Among 12 crystals that contain lithium, one with a minimum direct gap of 10.4 eV, within 0.3 eV, was sought. Candidates were calculated one after another with mBJ, using VASP 6.6.1. The crystal structures had been relaxed with PBEsol before these calculations.

The following table gives the known mean atomic mass of each candidate.

| candidate | mean atomic mass (u) |
|---|---|
| KLiTaNbO6 (R3) | 42 |
| KLiTe (P4/nmm) | 58 |
| NaLiMoSnO6 (R3) | 34 |
| Li2ScBiS4 (C2/m) | 50 |
| Li2BiPO6 (R3) | 35 |
| Li3Sb (Fm-3m) | 36 |
| LiSiBO4 (I-4) | 16 |
| Li2ZrMoO6 (R3) | 30 |
| Li8CeO6 (R-3) | 19 |
| Li2NbPO6 (R3) | 23 |
| LiBO2 (I-42d) | 12 |
| Li2Si2O5 (I4_1/a) | 17 |

For crystals that contain lithium, earlier results indicated that the minimum direct gap was mostly smaller where the mean atomic mass was higher. This rule guided the search.

First, Li2ZrMoO6 was taken, giving a minimum direct gap of 3.4 eV. A candidate with a lower mean atomic mass was needed because the result was too low. LiBO2, with 12 u, gave 10.4 eV. As this crystal met the target of 10.4 eV, it was taken as the result of the search.